**Adjustment of share of As replaced by Sb to set the band gap of AlInAsP (R3m)**

Sought: the share of As replaced by Sb that gives AlInAsP (R3m) a band gap of 0.420 eV ± 0.050 eV. Method: PBE. Program: SIESTA. Calculations are available only at 0, 25, 50 and 75 %.

The first run, at 0 %, gives 1.169 eV.

The value from the first run, taken at the outermost setting, was too high. This left one side of the range open, and 50 % was tried next, with the result 0.393 eV.

This satisfies the tolerance for the target value 0.420 eV, and the search ends after two runs.